The task is set for Zn5Se3S2 (I-4m2). At which biaxial strain in the (100) plane does its mean nearest-neighbour distance come to 2.405 Å, within 0.001 Å? Calculations with Stillinger-Weber in LAMMPS 22 Jul 2025 are used to answer this. Calculations can be carried out at 0, +0.5, +1 and +1.5 %, and at no other settings.

The first run is made at 0 %. It gives 2.401 Å. The present value is too low. The side to search is set by a known relation: stretching a crystal usually moves its atoms apart. Accordingly +0.5 % is used. It yields 2.405 Å. This is within the tolerance, and the search ends.